Among 9 crystals that contain phosphorus, one with a band gap of 0.90 eV (tolerance 0.06 eV) is wanted. Candidates are calculated singly with LDA in VASP. Before these calculations, all structures had been relaxed with PBE.

The mean atomic mass is available for each candidate beforehand:

| candidate | structure | mean atomic mass (u) |
|---|---|---|
| Y3ZnTlP4 | P-43m | 73.4 |
| AlIn4Sb3P2 | R3m | 91.3 |
| TaNbP2 | Cm | 84.0 |
| AlGa2In2P5 | R3m | 55.1 |
| Al3As2P | I-4m2 | 43.6 |
| WP2 | C2/m | 81.9 |
| V6AlP | Pm-3 | 45.5 |
| FePO4 | P3_121 | 25.1 |
| Sc2P3H3O9 | P6_3/m | 19.4 |

Earlier results for crystals that contain phosphorus show that those with a higher mean atomic mass mostly have a smaller band gap. This guides the choice of the next candidate. For WP2, the first candidate, the calculated band gap is 0.00 eV. That is too low, so a crystal with a lower mean atomic mass comes next: Y3ZnTlP4, with a mean atomic mass of 73.4 u. It gives 0.96 eV. It is the crystal that was looked for, found after two runs.